## Picking a crystal with a given formation energy from crystals that contain tantalum

This search goes through 14 crystals that contain tantalum to find one with a formation energy of -0.52 eV/atom, within 0.10 eV/atom. The formation energy is calculated for one candidate at a time, using r2SCAN in VASP 6.6.1. Here is the mean nearest-neighbour distance of each candidate, taken from earlier calculations.

| candidate | mean nearest-neighbour distance (Å) |
|---|---|
| HfTa2C3 (I4/mmm) | 2.24 |
| Hf2TaVO8 (Cmm2) | 2.01 |
| HfTaSiGe (P2_1/m) | 2.57 |
| Ti2TaAlW4 (P4/mmm) | 2.75 |
| Ta3Ge5 (P4/mmm) | 2.81 |
| TiTaC2 (P4/mmm) | 2.20 |
| Ta2Rh (I4/mcm) | 2.66 |
| Ti2TaAl2W3 (C2) | 2.57 |
| TaCr2CN2 (P3m1) | 2.07 |
| HfTaC (P3m1) | 2.22 |
| Ta3Si5 (P4/mmm) | 2.72 |
| Ti2Ta2NbVC6 (Amm2) | 2.14 |
| TaSiC2 (Pm) | 1.94 |
| TaNbO5 (Immm) | 1.93 |

In earlier results for crystals that contain tantalum, the crystals with a higher formation energy were mostly the ones with a larger mean nearest-neighbour distance, so we use the mean nearest-neighbour distance to guide the search.

1. Starting with HfTa2C3, we get -0.89 eV/atom.
2. Too low, so the next candidate should have a larger mean nearest-neighbour distance. We take HfTaSiGe (2.57 Å) and get -0.49 eV/atom.

This is close enough to the target of -0.52 eV/atom, so the search ends with this crystal after two runs.